Which of 17 crystals that contain gallium has a volume per atom of 19.2 Å³, within 0.7 Å³? The volume per atom is calculated with PBE in VASP, one candidate at a time. For all candidates, the mean atomic mass is known in advance:

```
candidate      structure  mean atomic mass (u)
YGa3FeGe            I4mm                    71
AlGa3Sb2P2          Amm2                    68
Ga2GeTe4           I-4m2                   103
ScGa2N3           P6_3mc                    38
GaTlTeSe              C2                   120
Mg14GaSb           P-6m2                    33
Ga3AsPN             P3m1                    55
LiGaSe2              R3m                    59
GaAlSb2             P3m1                    85
LiGa2Au          Heusler                    86
GaInAs2               C2                    84
Al2GaB3P6             Cm                    28
AlGaInAs3           Imm2                    73
Al2Ga5N7            R-3m                    36
AlGaIn6N8             Cm                    56
Ta2GaNi2          P4/mbm                   110
AlGa2In3As3P3       P31m                    69
```

Since earlier results for crystals that contain gallium mostly pair a higher mean atomic mass with a larger volume per atom, the candidates are chosen accordingly.

1. The search begins with LiGaSe2. Its volume per atom is 24.1 Å³.
2. Above the target, the search moves to a lower mean atomic mass and takes ScGa2N3 (38 u). This gives 12.7 Å³.
3. A straight line through the last two results puts the target at a mean atomic mass of about 50 u. Of the remaining candidates, Ga3AsPN comes nearest (55 u) and gives 18.7 Å³.

With a result inside the tolerance, this is the crystal sought, found after three runs.